## Tuning the band gap of ZrO2 (I4_1/amd) by strain along [001] under uniaxial stress

The aim is to find the strain along [001] under uniaxial stress that gives ZrO2 (I4_1/amd) a band gap of 3.894 eV, to within 0.005 eV. Runs with PBEsol in Quantum ESPRESSO settle the question. Runs are available only at the following settings: -1, -0.5, 0, +0.5 and +1 %.

The first run, at 0 %, gives 3.903 eV. That is too high. One run does not show which way to go, so a second run follows at -1 %. It gives 3.854 eV. Since the target falls between the values at -1 % and 0 %, -0.5 % is tried next. The result is 3.878 eV. The search ends without a match. Settings -0.5 % and 0 % are neighbours, and the target of 3.894 eV falls between their results, yet both miss the tolerance. The nearer one is 0 %, which gives 3.903 eV. Drawing a straight line between the two results puts 3.894 eV at roughly -0.18 %.